Using PBEsol in the unnamed plane-wave code, we will search for the biaxial strain in the plane normal to [001] at which the energy above the undeformed crystal of In2HgTe4 (I-4) comes to 7.7 meV/atom, allowing a deviation of 0.4 meV/atom. Before you choose, check which settings are available. The calculations exist only for -3, -2.25, -1.5 and −0.75 %.

Our first try is at −1.5 %, and it gives 1.8 meV/atom. So far the value is too low. Since the energy rises as the crystal is deformed further, the next setting should lie on the side this points to, so we try −3 %. It gives 7.6 meV/atom. Since this lies within the tolerance, no further runs are needed.